**Which strain along [0001] under uniaxial stress gives Si7GeSnC7 (P3m1) the transverse strain I wanted**

I wanted to find the strain along [0001] under uniaxial stress at which Si7GeSnC7 (P3m1) has a transverse strain of 0.08 %, give or take 0.02 %, and used LDA in VASP to get there. The only settings I can do runs at are -1, -0.5, +0.5 and +1 %.

At +1 % the first calculation gives -0.13 %. The result so far is too low, and a crystal that is stretched in one direction usually shrinks across it. That points to +0.5 %, and the run there gave -0.06 %.

Linearly, the last two runs point to about -0.50 %. I used -0.5 %, the nearest available setting, which comes out at 0.07 %. That meets the target within the tolerance, after three runs.